# Which share of Pt replaced by Ir gives Pt (fcc) the wanted density of states near the Fermi level

The question is at which share of Pt replaced by Ir the density of states near the Fermi level of Pt (fcc) reaches 1.512 states/eV per atom, within 0.030 states/eV per atom. I answered it with PBEsol calculations in VASP. Calculations can only be done at 0, 25, 50, 75 and 100 %.

The first run is at 75 % and gives 1.220 states/eV per atom. The result lies below the target, so a second point is needed to find the direction. At 25 % the value is 1.412 states/eV per atom. The last step helped but did not go far enough. At 0 %, further in the same direction, the result is 1.494 states/eV per atom. That meets the target within the tolerance, and the search ends there.